### Finding the biaxial strain in its plane at which ZnCl2 (single layer) reaches a chosen maximum zone-centre phonon frequency without LO shift

This part asks at which biaxial strain in its plane the maximum zone-centre phonon frequency without LO shift of ZnCl2 (single layer) comes to 279.2 cm⁻¹, with a tolerance of 1.0 cm⁻¹. To answer this, calculations were run with PET-MAD-S 1.6 in UPET. It should be kept in mind that runs are possible only at -2, -1, 0, +1 and +2 %.

The first run, at 0 %, gives 266.9 cm⁻¹. Because the result is too low and the direction is not yet known, a second run is made at -2 %. This gives 278.6 cm⁻¹. This result is close enough to the target of 279.2 cm⁻¹, and the search stops after two runs.